The minimum direct gap of crystals that contain nitrogen and the search for a target value

The question is which of 11 crystals that contain nitrogen reaches a minimum direct gap of 1.51 eV, with a tolerance of 0.10 eV. r2SCAN calculations in VASP test one candidate at a time. Geometries come from a prior relaxation with PBEsol. Known for all candidates is the mean atomic mass, listed here:

| candidate | structure | mean atomic mass (u) |
|---|---|---|
| AlB2N3 | Cmc2_1 | 15.10 |
| ScAlN2 | R-3m | 24.99 |
| ScAl2GaN4 | R3m | 28.08 |
| HfTiW2N4O4 | Cm | 59.51 |
| Al3As2N | I-4m2 | 40.80 |
| ScAlN2 | I4_1/amd | 24.99 |
| NaPN2 | I-42d | 20.49 |
| Y3Si6N11 | P4bm | 29.47 |
| Si5GeN8 | F-43m | 23.22 |
| LuCuIN | P3m1 | 94.86 |
| Al2B3N5 | Cm | 15.64 |

Among crystals that contain nitrogen, a higher mean atomic mass mostly goes with a smaller minimum direct gap, according to earlier results. The choice of candidate follows this.

The search starts with AlB2N3, which gives 4.99 eV. That is too high, so a crystal with a higher mean atomic mass comes next: HfTiW2N4O4, with 59.51 u. It gives 1.56 eV. This crystal is the one that was looked for, so the search ends here.